Out of 11 crystals of two elements, the goal is one with a Debye temperature of 371.8 K, within 10.0 K. Candidates are calculated one after another with PBEsol in the unnamed plane-wave code. Earlier calculations give the following volumes per atom for the candidates:

```
candidate,volume per atom (Å³)
SrSi2 (CdI2 type),22.72
Si13C (R3),18.23
ZrS2 (P2_1/c),19.87
Th3Na (Cu3Au type),30.35
Gd2O3 (R-3c),14.96
Li3Cu (Cu3Au type),14.73
AlIr7 (Fm-3m),13.96
ThCd3 (P6_3/mmc),23.94
Ta8Pt (I4/mmm),17.27
SrCa7 (P-6m2),42.08
SiGe5 (P-3m1),22.27
```

Looking at earlier results for crystals of two elements, the ones with a larger volume per atom mostly show a lower Debye temperature, so the volume per atom serves as a guide in the choice.

The calculation for Th3Na, the first candidate, gives 160.3 K.

That is too low, so the next candidate should have a smaller volume per atom: Si13C, with 18.23 Å³. It gives 661.0 K.

The linear estimate through the last two runs is a volume per atom near 25.23 Å³. The best match left is ThCd3, with 23.94 Å³, giving 164.5 K.

A linear estimate from the last two results suggests a volume per atom of about 21.56 Å³. Among those left, SiGe5 is closest with 22.27 Å³. Its result is 384.0 K.

Too high. A larger volume per atom should help, so SrSi2 is next, with a volume per atom of 22.72 Å³, and it gives 372.6 K.

So this crystal is the one, found after five runs.